### The strain along [001] under uniaxial stress required for a target electronic permittivity of SiGeSn2O8 (Cmmm)

Which strain along [001] under uniaxial stress gives SiGeSn2O8 (Cmmm) an electronic permittivity of 4.31, within 0.01? Runs with PBEsol in VASP 6.6.1 settle the question. Calculations are available only at the following settings: -2.4, -1.2, 0 and +1.2 %.

The first run, at 0 %, gives 4.36. This is too high, and one run does not show which way to go. A second run at -1.2 % gives 4.31. The result meets the target of 4.31 within the tolerance, so no further run is needed. The search took two runs.